The aim was to find which of 15 crystals of space group C2/m that contain oxygen had a Debye temperature of 210 K, within 10 K. The Debye temperature was calculated with SevenNet-l3i5 in SevenNet 0.13.0 for one candidate at a time.

Previously calculated values of the volume per atom for the candidates were as follows.

| candidate | volume per atom (Å³) |
|---|---|
| Ca2ZrTeO6 | 13.91 |
| Al4CdSnO8 | 11.49 |
| HfSnO4 | 14.20 |
| Ba2SO5 | 18.52 |
| Li2Al3AuO6 | 10.54 |
| Sr2HfRuO6 | 13.23 |
| Mg4ZrHfO8 | 12.14 |
| Bi4PIO4 | 20.47 |
| Ti3VO8 | 10.61 |
| TaSbO5 | 14.13 |
| Lu2Si2O7 | 12.70 |
| Ca2HfTeO6 | 13.66 |
| Ga3WMo2O12 | 11.12 |
| Ca2TiTeO6 | 12.81 |
| Na7LiO8 | 12.33 |

Earlier work on crystals of space group C2/m that contain oxygen had shown a general tendency for a larger volume per atom to accompany a lower Debye temperature, and the search followed this tendency.

Ca2TiTeO6 was calculated first, and its Debye temperature was found to be 527 K.

As the value exceeded the target, the next candidate was Bi4PIO4, whose volume per atom was larger at 20.47 Å³. The result was 206 K.

This crystal matched the target of 210 K, and the search ended after two runs.